## Search among point defects in crystals that contain oxygen for a target change in volume per atom

The aim was to find which of 8 point defects in crystals that contain oxygen had a change in volume per atom of 1.73 %, within 0.30 %. The change in volume per atom was calculated with vdW-DF-C09 in SIESTA 5.4.2 for one candidate at a time.

The table below gives the distance to the site's neighbours of every candidate, as known from previous calculations.

```
candidate	crystal structure	defect	mean distance to neighbours (Å)
KLaTi2O6	P4/mmm	16.7% N	1.940
GeO2	rutile	12.5% Pb	2.119
WO3	P6/mmm	11.1% Si	1.824
LaYTa2O8	P2	6.25% Cl	2.379
InCuO2	P6_3/mmc	12.5% Sn, −3.6% biaxial strain in the (0001) plane	2.124
MgZnO2	P4/mmm	25% In	2.243
HfNbSiGeO8	I-4m2	4.17% N	1.692
Pb3O4	P4_2/mbc	Ga-doped, cell of 28 atoms	2.052
```

The choice of candidates was guided by earlier results for point defects in crystals that contain oxygen, in which the change in volume per atom was mostly larger where the distance to the site's neighbours was larger.

The search began with GeO2 with 12.5% Pb, which gave a change in volume per atom of 6.20 %. As the value exceeded the target, the next candidate was WO3 with 11.1% Si, whose distance to the site's neighbours was smaller at 1.824 Å. The result was 0.38 %. By a linear estimate from the two latest results, the target corresponds to a distance to the site's neighbours of about 1.892 Å. The closest remaining candidate, KLaTi2O6 with 16.7% N at 1.940 Å, yielded 2.17 %. The search, which comprised three runs in total, did not produce the wanted crystal. Its guiding rule and the results obtained up to that point required a distance to the site's neighbours from 1.824 Å to 1.940 Å, and no remaining candidate met this condition. The nearest result, 2.17 %, belonged to KLaTi2O6 with 16.7% N.